# Screening of crystals that contain hafnium for a target shear modulus

Using UPET and PET-MAD-S 1.6, the shear modulus of 12 crystals that contain hafnium is calculated one candidate at a time until a value of 110.62 GPa within 4.00 GPa is found. The table below lists the formation energy of each candidate, taken from earlier calculations.

```json
[
  {"candidate": "HfTi2CN2 (I4/mmm)", "formation energy (eV/atom)": -1.661},
  {"candidate": "Hf2MoN3 (P-3m1)", "formation energy (eV/atom)": -1.398},
  {"candidate": "ZrHfH4 (R-3m)", "formation energy (eV/atom)": -0.558},
  {"candidate": "Zr3Hf3CN5 (Cm)", "formation energy (eV/atom)": -1.792},
  {"candidate": "Zr3Hf2TiN6 (Cm)", "formation energy (eV/atom)": -1.942},
  {"candidate": "Hf2Ta2WC5 (Imm2)", "formation energy (eV/atom)": -0.719},
  {"candidate": "Hf2TiN2 (P2/m)", "formation energy (eV/atom)": -1.594},
  {"candidate": "HfVSi2 (P2_1/m)", "formation energy (eV/atom)": -0.592},
  {"candidate": "HfTa2CN2 (P3m1)", "formation energy (eV/atom)": -1.178},
  {"candidate": "HfSiC2 (P-4m2)", "formation energy (eV/atom)": -0.148},
  {"candidate": "ZrHfSiN (R3m)", "formation energy (eV/atom)": -1.180},
  {"candidate": "ZrHfTiRuN4 (Pm)", "formation energy (eV/atom)": -1.388}
]
```

The choice is guided by earlier results for crystals that contain hafnium, in which a higher formation energy mostly came with a lower shear modulus.

The shear modulus of Zr3Hf2TiN6, taken first, comes out as 134.19 GPa.

With the result too high, Hf2TiN2 is calculated next, as its formation energy of -1.594 eV/atom is higher. The value obtained is 110.89 GPa.

The target of 110.62 GPa is met, so this is the crystal that was looked for.